Finding the pressure that gives BN (zinc blende) a chosen minimum direct gap

Which pressure gives BN (zinc blende) a minimum direct gap of 9.876 eV, within 0.006 eV? Calculations with GFN1-xTB, carried out in tblite 0.8.0, settle this. No settings other than 0, 1.5, 3 and 6 GPa can be run.

At 3 GPa, the first calculation gives 9.939 eV.

The target lies below this value. A second run at 0 GPa is needed to see which way the value moves. It returns 9.876 eV.

The target of 9.876 eV is thus met within the tolerance. The search ends after two runs.